For Li2La2Ti3O10 (I4/mmm), a minimum direct gap of 2.01 eV is wanted, within 0.01 eV. The pressure that gives it is found from PBEsol calculations in SIESTA. No settings other than 0, 4, 8 and 12 GPa can be used for the runs.

The search is started at 0 GPa. The result is 2.21 eV. Too high a value was returned by the first run. That run had been made at an extreme setting. For this reason the remaining candidates all lie on one side, and 8 GPa is taken next. The result is 2.08 eV. A straight line through the last two results points to about 12.3 GPa. The closest available setting, 12 GPa, gives 2.00 eV. With this, the tolerance is met after three runs. No further runs are made.

The table below lists each run from the text above. The order is that in which the runs were made.

```
pressure (GPa)	minimum direct gap (eV)
0	2.21
8	2.08
12	2.00
```